Which biaxial strain in the (010) plane gives LaZn2 (Imma) a mean nearest-neighbour distance of 2.7398 Å, within 0.0020 Å? Calculations with PBEsol, carried out in SIESTA, settle this. No settings other than -1.5, -0.75, 0, +0.75 and +1.5 % can be run.

A first run at +1.5 % gives 2.7575 Å. So far the value is too high. The relevant fact is that stretching a crystal usually moves its atoms apart. Accordingly, 0 % is tried next. Its result is 2.7501 Å. Drawing a straight line through the two latest points places the target near −2.09 %. The run is made at −1.5 %, the nearest available setting, and gives 2.7271 Å. A straight line through the last two runs reaches the target at about −0.67 %. The nearest available setting is −0.75 %, which gives 2.7388 Å. With this value the target is reached within the tolerance. The search is complete.